A target maximum zone-centre phonon frequency without LO shift among crystals of space group P2_1/m

Our target is a maximum zone-centre phonon frequency without LO shift of 782 cm⁻¹, within 30 cm⁻¹, among 11 crystals of space group P2_1/m. The maximum zone-centre phonon frequency without LO shift is calculated one crystal at a time with r2SCAN in the unnamed code. We start from known values. Earlier calculations give the following mean nearest-neighbour distances:

```
candidate,mean nearest-neighbour distance (Å)
Sc2Si2O7,1.69
Zr2N2O,2.08
Ag2CO3,1.60
La2Si2O7,1.76
TiSnO3,1.89
SiGeSn2,2.51
TiNi,2.52
PbTiO3,1.92
Y2Si2O7,1.72
HfTiS4,2.48
GeSO3,1.64
```

Earlier results give a guide for crystals of space group P2_1/m: when the mean nearest-neighbour distance is larger, the maximum zone-centre phonon frequency without LO shift is mostly lower.

1. First up is Y2Si2O7, with a maximum zone-centre phonon frequency without LO shift of 1052 cm⁻¹.
2. The value is too high. Going to a larger mean nearest-neighbour distance, the next candidate is PbTiO3 at 1.92 Å, giving 803 cm⁻¹.

So this is the crystal we wanted, and the search ends here.